You vary the strain along a shortest lattice vector under uniaxial stress for WS2 (single layer) until its density of states near the Fermi level comes to 0.31 states/eV per atom within 0.01 states/eV per atom. The calculations run in GPAW 26.7.0 with LDA. The crystal structures were relaxed with PBE before these calculations. You can run the calculation only at 0, +1.5, +3 and +6 %.

At +6 %, the first calculation yields 0.37 states/eV per atom. The first value is too high, and the setting behind it already lies at the edge of the range. The remaining candidates all lie on one side, and +3 % comes next. It yields 0.31 states/eV per atom. That meets the target within the tolerance. The search ends here, after two runs.